Our task is to find, among 8 crystals that contain mercury, a crystal with a longitudinal speed of sound of 2.35 km/s, within 0.06 km/s. Each candidate is calculated in turn with PET-MAD-S 1.6, using UPET 0.3.1. Each candidate's mean nearest-neighbour distance is already available from earlier calculations, and the table below sets these values out.

| candidate | structure | mean nearest-neighbour distance (Å) |
|---|---|---|
| Zn2HgS3 | P3m1 | 2.378 |
| SrHg2 | P6/mmm | 3.114 |
| BeHgS2 | P3m1 | 2.204 |
| MgHg4Se5 | I-4m2 | 2.651 |
| Zn3CdHgSe5 | Imm2 | 2.504 |
| Hg5Te4Se | I-4 | 2.771 |
| Hg6Te5S | P-4m2 | 2.787 |
| Zn2Cd3HgTe6 | P1 | 2.711 |

Our choice is guided by earlier results for crystals that contain mercury, in which a larger mean nearest-neighbour distance mostly went along with a lower longitudinal speed of sound.

Beginning with Hg6Te5S, we find a longitudinal speed of sound of 2.74 km/s. This is too high, so a crystal with a larger mean nearest-neighbour distance is chosen next: SrHg2, with a mean nearest-neighbour distance of 3.114 Å. It gives 2.35 km/s. That falls within the tolerance, so the search ends here with this crystal after two runs.